The task is to find, among 13 crystals of space group Imm2, one whose maximum zone-centre phonon frequency without LO shift is 292 cm⁻¹ within 20 cm⁻¹. Candidates are calculated one by one with PBEsol, using the unnamed plane-wave code. Each candidate has a bulk modulus known from earlier calculations. These values appear in the following table.

\begin{tabular}{lr}
\hline
candidate & bulk modulus (GPa) \\
\hline
Al5SbAs4 & 67.6 \\
Ti2NbMoN2 & 193.1 \\
Ga2InSbAs2 & 57.3 \\
Cd4HgTe5 & 41.5 \\
Mg2Zn2CdS5 & 66.0 \\
Al3Sb2As & 58.9 \\
In3SbAsP & 53.6 \\
TaNbN2 & 349.6 \\
TiTaWC3 & 336.1 \\
Mg2ZnCd2S5 & 62.7 \\
In3As2P & 59.1 \\
Al2In3P5 & 74.6 \\
Cu2GeTeS2 & 75.0 \\
\hline
\end{tabular}

Earlier results for crystals of space group Imm2 show that those with a higher bulk modulus mostly have a higher maximum zone-centre phonon frequency without LO shift. This trend guides the choice of candidates.

1. We begin with Mg2ZnCd2S5, which gives 395 cm⁻¹.
2. Since the value exceeds the target, the search moves to Cd4HgTe5, whose bulk modulus of 41.5 GPa is lower. Its result is 154 cm⁻¹.
3. According to a straight line through the two most recent results, the target corresponds to a bulk modulus of about 53.6 GPa. Of the crystals not yet calculated, In3SbAsP, with 53.6 GPa, lies nearest, and it gives 285 cm⁻¹.

With this result inside the tolerance, the search among the crystals stops here.